Which pressure brings the minimum direct gap of HgI (I4/mmm) to 3.085 eV, within 0.020 eV? Calculations with PBE0@PBE, done in GPAW, settle this. These calculations start from structures relaxed with another method, r2SCAN+D3(BJ). Calculations can be done at 0, 1, 2 and 3 GPa and at no other setting.

At 3 GPa, the first run gives 2.904 eV. The first run used a setting at one end of the range. Its value was too low. Only settings on one side remain. The next run uses 1 GPa. It gives 3.083 eV. This is close enough. The search stops.